**GeSnSe4 (single layer) with the share of Se replaced by S varied to match a required lattice parameter b**

The exercise asked at which share of Se replaced by S the lattice parameter b of GeSnSe4 (single layer) reached 6.37 Å, within 0.02 Å. Calculations with PET-OMat-S in UPET were used to answer it. Runs could be carried out only at 0, 25, 62.5, 87.5 and 100 %, so the search was restricted to these settings.

At 62.5 %, the first calculation gave 6.32 Å.

The value was too low. Since one run could not tell us the direction, we tried 25 % next and obtained 6.44 Å. The settings 25 % and 62.5 % were neighbours, and the target of 6.37 Å lay between their results. Neither result fell within the tolerance, so the search ended without a match. The closer of the two was 62.5 %, with 6.32 Å. A straight line between the two results reached the target at about 47 %.